The aim here is to find the pressure at which Cu5W (P6_322) has a lattice parameter a of 4.463 Å, to within 0.004 Å, using PBE in VASP. We can run calculations at 0, 3, 6, 9 and 12 GPa, and at no other settings.

A first calculation at 9 GPa yields 4.450 Å. So far the value is too low. Since pressure usually shortens the lattice parameters, the next run moves to the side that this points to, with 6 GPa, and gives 4.471 Å. No available setting works here. The neighbouring settings 6 GPa and 9 GPa bracket the target of 4.463 Å, yet both miss it by more than the tolerance. The closest result comes from 6 GPa, at 4.471 Å. Drawing a straight line between the two results puts the target at roughly 7.1 GPa.